Among 13 crystals that contain antimony, we look for one whose volume per atom is 19.7 Å³, allowing 0.7 Å³. Each candidate's volume per atom is calculated in turn using rSCAN in VASP. The table below gives the mean atomic mass of each candidate, which is already known.

```
candidate,structure,mean atomic mass (u)
Al2GaInSb4,R3m,90.7
Al4Bi2SbAs,P-42m,90.3
NiSb,rock salt,90.2
Ba2SbCl,R-3m,108.0
GeSb2S4,I-4m2,63.5
MnCo2Sb,Heusler,73.6
AlGaBiSb,Pmm2,106.9
Li3Sb,P6_3/mmc,35.6
Al4SbAsN2,P-42m,41.6
Al4SbAsP2,P-42m,45.8
In3Sb2As,I-4m2,110.5
Ta4Fe4Bi3Sb,P-43m,141.3
Ca3Ag3SbAsP,P-6,74.6
```

To decide which candidate to try, we rely on earlier results for crystals that contain antimony, in which those with a higher mean atomic mass mostly also have a larger volume per atom.

For the first candidate, Al4SbAsP2, the calculation gives 23.1 Å³. The value is too high. A lower mean atomic mass should help, so we take Li3Sb, whose mean atomic mass is 35.6 u, and obtain 19.9 Å³. This is the crystal we were looking for, so the search ends here after two runs.